The goal is a maximum zone-centre phonon frequency without LO shift of 302.81 cm⁻¹ for NbSe2 (single layer), within 0.80 cm⁻¹. We look for the biaxial strain in its plane that gives it. The runs use LDA in Quantum ESPRESSO 7.5. There are runs at -0.75, 0, +0.75 and +1.5 %. Those are the only settings we can use.

The first run is at 0 %. It gives 297.11 cm⁻¹.

The result is too low. We need a second point to see the trend. At -0.75 % we get 302.34 cm⁻¹. That result falls inside the tolerance. The search ends here, with two runs in total.